## Finding a wanted band gap among crystals that contain boron

The search covers 13 crystals that contain boron. The goal is a band gap of 1.6 eV within 0.2 eV, calculated for each candidate in turn with PBE0@PBE in GPAW. The structures come from an earlier relaxation with rev-vdW-DF2, not with the method used here. The mean atomic mass is known for all candidates and appears in the following table.

| candidate | structure | mean atomic mass (u) |
|---|---|---|
| BN | Fmm2 | 12.41 |
| AlB3N4 | Pmm2 | 14.43 |
| AlBN2 | Pmmn | 16.45 |
| BAs | P-6m2 | 42.87 |
| BP | P-6m2 | 20.89 |
| AlBCO | P3m1 | 16.45 |
| B8AsN7 | Fmm2 | 16.22 |
| B3AsN2 | Cm | 22.56 |
| AlB5P2N4 | Cm | 16.58 |
| InB7N8 | Amm2 | 18.91 |
| B3SbN2 | P31m | 30.37 |
| In3B5N8 | Pmm2 | 31.91 |
| BN | NiAs type | 12.41 |

The choice follows a trend from earlier results for crystals that contain boron. Where the mean atomic mass is higher, the band gap is mostly smaller.

For InB7N8, the first candidate, you obtain 3.1 eV.

That is too high, so the next candidate has a higher mean atomic mass: B3SbN2, with 30.37 u. It gives 2.5 eV.

Too high, so you choose In3B5N8, whose mean atomic mass is higher at 31.91 u. The calculation gives 2.2 eV.

To bring the value down, you take BAs, with a higher mean atomic mass (42.87 u), and obtain 1.5 eV.

That matches the target of 1.6 eV, and the search ends after four runs.